Locating a target refractive index among crystals of three elements

Among 9 crystals of three elements, the one with a refractive index of 2.35, within 0.02, was sought. The refractive index was calculated for one candidate at a time at the r2SCAN+D4 level with the unnamed plane-wave code. The following table lists the candidates together with their minimum direct gap, taken from earlier calculations.

```
candidate  structure  minimum direct gap (eV)
KClO3         P2_1/m                    5.934
SrCa2O3         Immm                    3.406
SrCu2O2     I4_1/amd                    2.075
AgGaS2         I-42d                    1.612
LiAlSe2        I-42d                    3.511
Al4AsP3         Amm2                    1.777
Zn4SeS3        P-43m                    2.446
LaAlO3          R-3c                    4.445
Cd4SeS3        P-43m                    1.406
```

For crystals of three elements, earlier results indicate that the refractive index is mostly lower when the minimum direct gap is larger. This relation was applied in selecting the candidates.

A value of 2.50 was obtained for the first candidate, AgGaS2. The result lay above the target. Accordingly, a candidate with a larger minimum direct gap was selected, namely SrCu2O2 (2.075 eV), which gave 2.36. This crystal is therefore the one that was sought, and the search was ended.